To find a crystal among 15 films that contain lanthanum whose electron affinity is 1.48 eV, within 0.10 eV, we run PBE calculations in the unnamed plane-wave code for one candidate at a time. For each candidate the band gap is already known from earlier calculations. These values are collected below.

```
candidate,crystal structure,film,band gap (eV)
NaLaSeO(11-20),R3m,8.0 Å,2.4
Na5La3Dy2O10(110),–,"8 Å, Dy at the surface",0.4
LaGaO3(11-20),R-3c,5.6 Å,2.9
LaB5C(110),P4mm,5.9 Å,0.3
La2NiSnO6(010),P2_1/c,8.7 Å,0.7
La2O3(0001),P-3m1,12.4 Å,4.0
LaHS(100),P4/nmm,8.1 Å,1.3
LaErO3(11-20),P3m1,3.8 Å,0.9
LaAgO2(11-20),P6_3/mmc,5.8 Å,2.1
LiLa2RuO6(010),P2_1/c,5.8 Å,0.6
La2AlFeO6(11-20),R-3,11.1 Å,0.4
NaLaO2(110),I4_1/amd,10.2 Å,1.9
La4Se3N2(100),Pnnm,14.4 Å,0.5
LaCuO2(10-10),R-3m,6.7 Å,0.2
LaAgSO(100),P4/nmm,16.4 Å,1.1
```

The choice is guided by a trend seen in earlier results for films that contain lanthanum: a larger band gap mostly comes with a smaller electron affinity.

The first candidate is LaAgSO(100), and its electron affinity comes out as 2.89 eV. The result is too high. Following the rule of thumb, we pick LaGaO3(11-20), which has a larger band gap of 2.9 eV, and obtain 2.92 eV. Contrary to the rule of thumb, LaGaO3(11-20) takes us further from the target. The band gap alone does not decide the outcome. Since the result is too high, we move to La2O3(0001), whose band gap of 4.0 eV is larger. Its result is 1.53 eV. The result agrees with 1.48 eV within the tolerance, so this is the crystal that was sought.